Screening point defects in crystals that contain aluminium by defect formation energy

Our target is a defect formation energy of 9.006 eV, within 0.300 eV, among 13 point defects in crystals that contain aluminium. The defect formation energy is calculated one crystal at a time with PBEsol in VASP.

Earlier calculations give us the outward shift of the neighbours of every candidate, listed below.

| candidate | crystal structure | defect | mean outward shift of neighbours (Å) |
|---|---|---|---|
| ScAl2 | cubic Laves | Al vacancy, cell of 23 atoms | -0.1 |
| AlGaO3 | R3m | Ga vacancy (6-fold site), cell of 39 atoms | 0.2 |
| Al2Co | CdI2 type | Co vacancy, cell of 26 atoms | -0.1 |
| HfAl2 | P6_3/mmc | Al-on-Hf antisite, cell of 36 atoms | 0.0 |
| Al2GaInN4 | Pm | Al vacancy (site 1 of 2), cell of 31 atoms | 0.3 |
| AlGaInAs3 | Pm | Al-on-Ga antisite (site 1 of 2), cell of 24 atoms | 0.0 |
| Sc2AlIn3N6 | Pm | N vacancy (next to 1 Al, 3 In and 2 Sc), cell of 23 atoms | 0.0 |
| AlPt | CsCl type | Al-on-Pt antisite, cell of 32 atoms | 0.1 |
| Sc4AlN5 | C2/m | N vacancy (next to 2 Al and 4 Sc), cell of 29 atoms | 0.1 |
| ZrAl3 | I4/mmm | Al vacancy (site 3 of 3), cell of 31 atoms | 0.0 |
| Ti2AlNi2Sb | R3m | Al vacancy, cell of 23 atoms | 0.1 |
| Al2GaIn3N6 | P3m1 | Ga-on-Al antisite (site 1 of 2), cell of 36 atoms | 0.0 |
| Al2CoO4 | spinel | Co-on-Al antisite, cell of 28 atoms | 0.0 |

We can use a trend from earlier results. For point defects in crystals that contain aluminium, the defect formation energy is mostly higher where the outward shift of the neighbours is larger. We begin with the Al-on-Hf antisite in HfAl2, which gives 2.568 eV. Below the target, so we choose the Al vacancy in Al2GaInN4, whose outward shift of the neighbours of 0.3 Å is larger, and obtain 9.031 eV. Close enough to 9.006 eV. This crystal is the one we were after.